Calculations with LDA in CP2K, done one candidate at a time, were used to find which of 8 films with (100) faces that contain tin has an ionisation energy of 4.45 eV, within 0.09 eV.

Known band gaps from earlier calculations, per candidate:

| candidate | crystal structure | film | band gap (eV) |
|---|---|---|---|
| Si3Sn(100) | Pmma | 8.0 Å, H-capped | 0.7 |
| SnPb2S3(100) | Immm | 8.3 Å | 0.9 |
| GeSnTe2(100) | – | 12 Å, Sn at the surface | 0.3 |
| Sn2SeS(100) | Pmn2_1 | 6.2 Å | 0.7 |
| SnSiO4(100) | Pmn2_1 | 5.9 Å | 1.6 |
| MgGe3SnO8(100) | – | 10 Å, Sn at the surface | 3.4 |
| GeSn(100) | Pmma | 10.8 Å, H-capped | 0.6 |
| Si2Ge2SnC(100) | Imm2 | 3.8 Å | 0.9 |

In films with (100) faces that contain tin, the band gap and ionisation energy have mostly moved together in earlier results: a larger band gap, a higher ionisation energy. That is used to pick the next candidate.

The first run, for SnSiO4(100), gives 7.97 eV. Since the value is too high, a smaller band gap is needed. GeSnTe2(100), with 0.3 eV, gives 4.09 eV. Fitting a line through the last two results gives a band gap of roughly 0.4 eV. Of the remaining crystals, GeSn(100) comes closest with 0.6 eV, and gives 4.21 eV. Below target, so the next candidate has a larger band gap: Si3Sn(100) at 0.7 eV. It gives 4.50 eV. That is close enough to 4.45 eV to be within the tolerance, so this crystal is the one sought.